On the pressure required for a prescribed minimum direct gap of Ba2SrTi3O9 (Cmmm)

For Ba2SrTi3O9 (Cmmm), the pressure is sought at which the minimum direct gap comes to 3.910 eV, with a tolerance of 0.009 eV. The runs are GLLB-SC calculations performed in GPAW. Prior to these calculations, all structures were relaxed with r2SCAN. Calculations can be carried out only at 0, 5, 10 and 20 GPa.

Starting at 0 GPa, the calculation returns 3.851 eV. The search began at an extreme of the available settings. The value obtained there was too low, which leaves only settings on one side. Of these, 5 GPa is taken next and gives 3.913 eV.

Since this is within the tolerance, the search terminates here, having required two runs. The setting at which the value would be exactly 3.910 eV is estimated by interpolation as about 4.76 GPa.